Goal: a mean nearest-neighbour distance of 1.956 Å (within 0.001 Å) for Zr2HfGeO8 (I-4), reached by changing the biaxial strain in the (001) plane. Calculations were done with PBEsol in CP2K. The possible settings were -1, -0.5, 0, +0.5 and +1 %, and runs were restricted to these.

We started at -0.5 %, which gave 1.942 Å. Because stretching a crystal usually moves its atoms apart and the last result was too low, the next setting followed directly: 0 %. Its run gave 1.947 Å. From a linear estimate through the last two runs, the target lay at about +0.90 %. We ran the nearest available setting, +1 %, and got 1.956 Å. It lay within the tolerance, and the search stopped there.